We want to find the biaxial strain in the (0001) plane at which Ga2In2Se3S (P3m1) has a volume per atom of 25.94 Å³, give or take 0.06 Å³. The runs use MACE-MPA-0+D3(BJ) in MACE. For this question the available settings are -3, -2, -1 and 0 %. Intermediate values cannot be run.

The search begins at 0 %, with a result of 26.73 Å³. The result so far is too high, and stretching a crystal usually gives it more volume. On that basis the search continues with −1 %, which returns 26.34 Å³. A linear estimate from the last two runs puts the target near −2.0 %. We run at −2 %, the closest setting available, and get 25.96 Å³. This meets the target of 25.94 Å³ within the tolerance, so no further runs are needed.